Films that contain oxygen screened for a target electron affinity

There are 12 films that contain oxygen to choose from. The aim is an electron affinity of 4.123 eV, within 0.100 eV. Candidates are calculated one after the other with LDA in Quantum ESPRESSO. The geometries were not relaxed with the same method. They had been relaxed with r2SCAN in advance.

We begin with known results. Earlier calculations provide the band gap of each candidate, as listed below.

```
candidate	crystal structure	film	band gap (eV)
KClO3(010)	P2_1/m	16.8 Å	5.113
LiScO2(001)	P4_12_12	9.9 Å	3.432
LaVO4(110)	I4_1/amd	10.5 Å	2.841
GeSe2O6(010)	P2_1/c	7.0 Å	3.351
MgZn2O3(010)	Imm2	19.4 Å	1.542
TaAlO4(001)	P2/c	9.8 Å	2.939
Y2O3(0001)	P-3m1	17.4 Å	4.114
CaSO4(001)	Cmcm	10.5 Å	5.489
NaSbO2(001)	C2/c	10.9 Å	1.684
BaGeO3(001)	P2_12_12_1	19.3 Å	3.324
LiInSi2O6(001)	C2/c	10.1 Å	1.606
GeO2(110)	I-42d	9.0 Å	2.266
```

Earlier results for films that contain oxygen show a pattern. Those with a larger band gap mostly have a smaller electron affinity. This guides the choice of candidates.

A first calculation, for MgZn2O3(010), gives an electron affinity of 4.933 eV. The value is too high. A larger band gap is called for, so GeO2(110) comes next (2.266 eV). The result is 6.103 eV. This result for GeO2(110) runs against the rule of thumb. Other factors besides the band gap play a part. The search proceeds. Since the result is too high, the next candidate has a larger band gap. Y2O3(0001), with 4.114 eV, gives 2.531 eV. The last two results define a straight line. It reaches the target at a band gap of about 3.290 eV. Among those left, BaGeO3(001) is closest, at 3.324 eV, and gives 2.169 eV. Against expectation, BaGeO3(001) moved away from the target. The band gap is a useful guide, but not a complete one. We proceed. As the last value lies below the target, LaVO4(110), with a smaller band gap of 2.841 eV, follows. It yields 4.574 eV. A linear estimate from the last two results points to a band gap near 2.932 eV. The closest candidate left is TaAlO4(001), with 2.939 eV. Its value is 4.139 eV. With this result the target is met. The search ends here.